**Finding the strain along [010] under uniaxial stress that gives ZnAs (Pbca) the wanted volume per atom**

The goal is a volume per atom of 18.940 Å³ for ZnAs (Pbca), within 0.010 Å³. We vary the strain along [010] under uniaxial stress and calculate each setting with PBEsol in the unnamed plane-wave code. The workflow accepts only -2.4, -1.6, -0.8 and 0 % as settings, so the answer has to come from this list.

The first run, at -2.4 %, gives 18.811 Å³. With the value too low, we turn to -0.8 %, because stretching a crystal usually gives it more volume. This run gives 18.943 Å³. That is within the tolerance, so no further runs are needed.